Screening films with (100) faces that contain oxygen for a target band gap

The aim is to find, among 15 films with (100) faces that contain oxygen, one with a band gap of 2.03 eV, within 0.10 eV. We calculate the band gap for one candidate at a time with PBE in CP2K.

Earlier calculations have already provided the mean nearest-neighbour distance for all candidates. They are:

```
candidate        crystal structure                     film  mean nearest-neighbour distance (Å)
SnO2(100)                   rutile                    7.2 Å                                 2.07
TaSi2BiO8(100)               I-4m2                   10.3 Å                                 1.74
Ta3W3S2O10(100)                  –   10 Å, S at the surface                                 2.05
ScAlGa2O6(100)                   –  12 Å, Sc at the surface                                 1.88
IrO2(100)                   rutile                   11.4 Å                                 1.97
GeO2(100)                   rutile                    6.6 Å                                 1.87
TiWO4(100)                    Cmmm                   13.3 Å                                 1.92
LaTi2TaO8(100)               I-4m2                    3.5 Å                                 1.85
TiO2(100)                     Pbcn                    9.0 Å                                 1.84
TaWO4(100)                    Cmmm                    7.0 Å                                 1.96
Zr3Se2O4(100)                    –   7 Å, Se at the surface                                 2.18
Al2O3(100)                       –  12 Å, Al at the surface                                 1.80
La2BiO2(100)                I4/mmm                    6.1 Å                                 2.49
ScGaO3(100)                   C2/m                   19.0 Å                                 1.91
LaTaO4(100)                  I-4m2                   10.0 Å                                 2.01
```

For films with (100) faces that contain oxygen, earlier results point to a rule: a larger mean nearest-neighbour distance usually means a smaller band gap. That guides the choice of candidates. A first calculation for Ta3W3S2O10(100) gives a band gap of 0.00 eV. Too low. We move to a smaller mean nearest-neighbour distance and try Al2O3(100) (1.80 Å), which gives 4.38 eV. The last two results, joined by a straight line, point to a mean nearest-neighbour distance near 1.93 Å. Of the remaining crystals, TiWO4(100) fits best (1.92 Å). Its result is 0.00 eV. That is too low, so next comes a crystal with a smaller mean nearest-neighbour distance: LaTi2TaO8(100), at 1.85 Å. It gives 2.88 eV. A straight line through the last two results puts the target at a mean nearest-neighbour distance of about 1.87 Å. Of the crystals left, GeO2(100) comes nearest (1.87 Å) and gives 1.99 eV. The search ends with GeO2(100), at 1.99 eV, which meets the target of 2.03 eV.